Among 11 films with (010) faces, the one with an ionisation energy of 5.687 eV, within 0.050 eV, is sought. The ionisation energy is calculated with HSE06@PBE in GPAW for one candidate at a time. Relaxed structures from PBE served as input for the calculations reported here.

Values of band gap from earlier calculations are given for each candidate in the following table.

```
candidate,crystal structure,film,band gap (eV)
Ag2GeS3(010),Cmc2_1,10.6 Å,2.00
Cs3RbAg2Au6Se6(010),–,"11 Å, Ag at the surface",1.91
K2Au2GeSe4(010),–,"10 Å, Se at the surface",2.25
NaBiS2(010),Fdd2,8.8 Å,1.71
Ga4As3P(010),Cm,8.0 Å,1.74
Ba2LaTaO6(010),C2/m,6.1 Å,3.65
Ge5Te4S(010),Cm,4.2 Å,1.24
ZnWO4(010),P2/c,11.6 Å,4.83
GaAlN2(010),Cm,4.8 Å,2.74
Zr2HfO6(010),–,"8 Å, Hf at the surface",3.49
Al4SbAs3(010),Cm,10.4 Å,1.31
```

For films with (010) faces, it is known from earlier results that a larger band gap is mostly accompanied by a higher ionisation energy. This trend is used to select the next candidate.

For Zr2HfO6(010), the first candidate, the calculated ionisation energy is 5.091 eV. A larger band gap is sought in the next candidate because the last result lies below the target. This leads to Ba2LaTaO6(010), with 3.65 eV, which gives 5.703 eV. Since 5.703 eV, obtained for Ba2LaTaO6(010), is within the accepted tolerance, Ba2LaTaO6(010) is taken as the result of the search.